At what strain along [110] under uniaxial stress does the volume per atom of SrCu2O2 (I4_1/amd) come to 15.036 Å³, within 0.007 Å³? To find out, we ran CHGNet 0.3.0 calculations in the chgnet package at several settings. Runs are only possible at the following settings: -1.6, -0.8, 0, +0.8 and +1.6 %.

Starting from 0 %, the result is 14.951 Å³. Our current value is too low. Physics points the way here: stretching a crystal usually gives it more volume. Following that, we moved to +0.8 % and obtained 14.990 Å³. A linear estimate based on the last two runs suggests about +1.74 %, so the next run is at +1.6 %, which comes out at 15.032 Å³. This meets the tolerance, and the search is finished.